## Finding the share of Al replaced by B that gives AlN (wurtzite) the maximum zone-centre vibration frequency we want

Suppose we want the maximum zone-centre vibration frequency of AlN (wurtzite) to be 1133.7 cm⁻¹, give or take 20.0 cm⁻¹. What share of Al replaced by B is needed? Calculations with PET-OMAD-S, using UPET, will tell us. Only the following settings are available for the runs: 0, 16.7, 66.7, 83.3 and 100 %.

Our first calculation is at 66.7 %. The result is 997.3 cm⁻¹. The value is too low, but with only one run we do not yet know which direction to take. A second run at 0 % gives 721.2 cm⁻¹. Using a linear estimate based on the last two runs, the target should lie at about 100 %. We try 100 %, the nearest available setting, which gives 1130.0 cm⁻¹. This lies within the tolerance, so the search is finished after three runs.